### Screening crystals of three elements for a wanted density

Out of 10 crystals of three elements, which one has a density of 6.7 g/cm³, to within 0.1 g/cm³? I calculated the candidates one by one with LDA in SIESTA. As a guide, the mean atomic mass of all candidates is listed here.

| candidate | structure | mean atomic mass (u) |
|---|---|---|
| MnZn2O3 | Imm2 | 38.95 |
| Ti2CuRu | P2_1/m | 65.09 |
| NiPtTe2 | R3m | 127.24 |
| Ga2Cd3O6 | R3m | 52.06 |
| W2Si3C5 | I-4m2 | 51.20 |
| MgZn3S4 | Pm-3m | 43.59 |
| MgBe3O4 | Pm | 14.42 |
| LiSn2As2 | R-3m | 78.84 |
| BaClF | P4/nmm | 63.93 |
| ZrTi2N3 | P-3m1 | 38.16 |

To choose the next candidate, it helps that for crystals of three elements a higher mean atomic mass has mostly gone with a higher density in earlier results. The first candidate, MnZn2O3, gives 5.6 g/cm³. This is too low. Going to a higher mean atomic mass leads to Ga2Cd3O6, at 52.06 u, which gives 6.7 g/cm³. With this result the crystal counts as a match for 6.7 g/cm³, and no further candidates need to be checked.